The task is to find the pressure at which TiVSi4 (F222) has a volume per atom of 13.023 Å³, to within 0.020 Å³. The calculations use PBE in GPAW 26.7.0. The choice of settings is limited to 0, 1.5, 3 and 6 GPa.

A first run at 0 GPa returns 13.511 Å³. So far the result is too high. We know that pressure lowers the volume per atom. This points to 1.5 GPa as the next setting, which gives 13.383 Å³. Fitting a straight line to the last two results puts the target near 5.7 GPa. The run at 6 GPa, the nearest setting, gives 13.034 Å³. This falls within the tolerance. The search is complete after three runs.